We look for the strain along [0001] under uniaxial stress at which Ga4As3P (R3m) has an effective electron mass of 0.050 mₑ, within 0.005 mₑ, and run PBE calculations in Quantum ESPRESSO to find it. We pick the answer from -4.5, -3, -1.5 and 0 %, because those are the only settings we can run.

Starting at 0 %, we obtain 0.030 mₑ. Our first run sits at an extreme setting, and its value comes out too low. Only settings on one side remain, so we try -3 % next, which gives 0.050 mₑ. With this result inside the tolerance, the search is complete.